Search over strain along [100] under uniaxial stress for a set uniaxial stress in ThZrTiO6 (Cm)

The target is a uniaxial stress of 1.139 GPa for ThZrTiO6 (Cm), with a tolerance of 0.200 GPa. The setting varied is strain along [100] under uniaxial stress. Each run is a MACE-MPA-0 calculation in MACE. The choice of setting is limited to -1.6, -0.8, +0.8 and +1.6 %.

Starting at -0.8 % gives a value of -1.126 GPa. A value that is too low calls for a change of setting. It is known that more stretching needs more tensile stress. This points to +1.6 %. With +1.6 %, the value is 2.199 GPa. The next setting comes from a straight line through the last two runs, which gives about +0.83 %. The nearest available choice is +0.8 %. The run there gives 1.080 GPa. This lies close enough to the target of 1.139 GPa. The search stops after three runs.